The question addressed here is at which strain along [1-100] under uniaxial stress the density of Hf2Ti2C3N (R3m) reaches 9.231 g/cm³, within 0.009 g/cm³, and calculations with VASP at the PBE level are used to answer it. Only the settings -1.6, -0.8, 0, +0.8 and +1.6 % are accessible to the calculations, which restricts the comparison to these points.

A calculation at 0 % provides the starting value of 9.282 g/cm³. The result so far was too high, and since stretching a crystal usually lowers its density, the next run used +1.6 %, which gave 9.193 g/cm³. On a linear estimate the target lies at about +0.92 %, and at +0.8 %, the nearest setting available, one obtains 9.237 g/cm³. The result is therefore close enough to the target, and the search concluded after three runs.